**Picking one of the films that contain gallium by its electron affinity**

Take 12 films that contain gallium. We look for an electron affinity of 4.077 eV, with a tolerance of 0.030 eV. We calculate one crystal after another with PBEsol in SIESTA. The atoms were not relaxed in these runs. That step had been done before, with PBE.

We start from what earlier calculations give us. That is the band gap of every candidate, listed below.

```
candidate         crystal structure    film  band gap (eV)
GaInN2(110)                   I-42d   5.1 Å          0.630
AlGaAsN(11-20)                 P3m1   7.2 Å          0.500
Ga3AlN4(11-20)                 P3m1   6.4 Å          1.987
GaP(110)                zinc blende  11.7 Å          1.121
AlGa5P6(010)                     Cm  11.7 Å          1.082
Ga3InAs4(010)                    Cm  10.4 Å          1.011
GaInP2(11-20)                   R3m   6.1 Å          0.575
Ga3AlAs4(11-20)                P3m1   8.1 Å          1.453
Ga5Sb3As2(11-20)                R3m   4.3 Å          1.211
GaInSbP(11-20)                  R3m   6.4 Å          0.210
Ga3SbAsP(11-20)                P3m1   4.1 Å          1.492
GaInSbAs(11-20)                P3m1   6.6 Å          0.771
```

Among films that contain gallium, earlier results link the two properties. A larger band gap mostly comes with a smaller electron affinity. That guides the next choice. We calculate AlGa5P6(010) first and get 4.184 eV. Above target. We go to Ga5Sb3As2(11-20), with its larger band gap of 1.211 eV, and get 3.740 eV. Fit a line through the two latest results. It suggests a band gap of roughly 1.113 eV. Among the rest, GaP(110) is closest with 1.121 eV. That gives 4.066 eV. This is close enough to 4.077 eV. So this crystal is the one we wanted.